The band gap of 12 crystals that contain fluorine is calculated one candidate at a time, with PBE in Quantum ESPRESSO, until one comes within 0.20 eV of 1.00 eV. Earlier calculations give the following values of formation energy for the candidates.

```
candidate          formation energy (eV/atom)
MgZnF4 (P-42_1m)                      −2.9102
CdPbF4 (P4/mmm)                       −2.2628
Cs2AuPdF6 (Fm-3m)                     −1.7590
Na2MnFeF6 (C2/m)                      −2.3730
LiNiF4 (Cmmm)                         −2.0648
K4LiGaF8 (C2/m)                       −2.7795
CsAgF3 (I4/mcm)                       −1.8764
Cs3NiF5 (P4/mbm)                      −2.3690
CsKNaScF6 (Pmmm)                      −3.2582
Na3Ag2F5 (Immm)                       −2.0231
CsPbF3 (I4/mcm)                       −2.5288
Li4AgF5 (R-3m)                        −2.5372
```

For crystals that contain fluorine, a higher formation energy has in earlier results usually been accompanied by a smaller band gap. The next candidate was selected accordingly.

1. The search begins with CsPbF3, which gives 3.14 eV.
2. Since the result is too high, Na3Ag2F5 is chosen next for its higher formation energy of −2.0231 eV/atom. Its calculated value is 1.03 eV.

As the result lies within the tolerance, the search ended with this crystal.